## Target mean nearest-neighbour distance of TaRu2W (Pmmm): scan over pressure

The task was to find the pressure at which the mean nearest-neighbour distance of TaRu2W (Pmmm) reached 2.709 Å, within 0.002 Å. This was answered with calculations using LDA in SIESTA. Only the settings 0, 5, 10, 15 and 20 GPa were accessible to the calculations.

A first run was made at 10 GPa. It gave 2.684 Å. So far the value had been too low. It is established that pressure usually brings the atoms closer together, so 0 GPa was chosen for the next run, and it gave 2.708 Å. That result was close enough to 2.709 Å, so the search stopped after two runs.